Which of 9 crystals of three elements has an elastic constant C11 of 26.70 GPa, within 3.00 GPa? The elastic constant C11 is calculated for one candidate at a time with rVV10 in VASP.

The table below lists the mean nearest-neighbour distance of each candidate, taken from earlier calculations.

| candidate | structure | mean nearest-neighbour distance (Å) |
|---|---|---|
| MgH2O2 | P-3m1 | 1.1999 |
| WTeSe | P6_3mc | 2.6519 |
| GeSnSe2 | P4/mmm | 2.9758 |
| WMoTe4 | P-6m2 | 2.7722 |
| W3MoTe8 | P-6m2 | 2.7733 |
| Pb3I5Br | P3m1 | 3.2416 |
| CdPbS2 | P4/mmm | 2.9003 |
| Hf3Te5Se | R3 | 2.8237 |
| MgGa2Se4 | R-3m | 2.4649 |

Among crystals of three elements, a larger mean nearest-neighbour distance has mostly gone with a lower elastic constant C11 in earlier results, and the search uses this as a guide.

The first candidate is GeSnSe2, with an elastic constant C11 of 93.28 GPa.

For Pb3I5Br, chosen for its larger mean nearest-neighbour distance of 3.2416 Å after a result that was too high, the calculation gives 26.18 GPa.

After two runs, Pb3I5Br gives 26.18 GPa, which meets the target.